Our task is to find the strain along [001] under uniaxial stress for which the band gap of SnO2 (I4_1/amd) comes to 1.45 eV, allowing a deviation of 0.01 eV. The calculations are done with PBE+D3 in GPAW. Runs were not possible at arbitrary settings. We could use 0, +1, +2 and +3 % and no others.

The first run, at 0 %, gives 1.53 eV. We started at the edge of the range of settings. That result was too high, which left only the settings on one side as candidates. Of these, +1 % came next, with a result of 1.49 eV.

A linear estimate from the last two runs puts the target at roughly +2.0 %. The nearest setting available is +2 %, and the run there yields 1.45 eV. The value is within the tolerance, which completes the search after three runs.